## Matching a required volume per atom among crystals of space group P4mm

Among 13 crystals of space group P4mm, which one reaches a volume per atom of 37.08 Å³ within 0.90 Å³? PBE calculations in VASP test one candidate at a time.

The mean atomic mass of each candidate is already known:

```
candidate  mean atomic mass (u)
AlCu6                        58
GaBiSe4                      99
KPd2Se2I                     89
GaIn2As3                     87
GeSb3O2                      78
Na3ScTlP3                    51
MgO                          20
Os2ReAs3                    132
SnTe3                       125
Sc3ZrF2                      44
NbIn2P3                      69
LaTe4                       130
AlGa2Sb3                     89
```

For crystals of space group P4mm, earlier results link a higher mean atomic mass to a larger volume per atom in most cases. The choice of the next candidate follows this trend.

Starting with Na3ScTlP3, the result is 29.84 Å³. Too low, so the search moves to a higher mean atomic mass. The choice is NbIn2P3, with 69 u, which gives 20.16 Å³. The rule of thumb fails for NbIn2P3, whose result moved away from the target. The mean atomic mass does not settle the matter alone. To raise the result, a crystal with a higher mean atomic mass is taken: LaTe4 (130 u). Its result is 36.53 Å³. The result lies within the tolerance, so this crystal is the one sought. The search took three runs.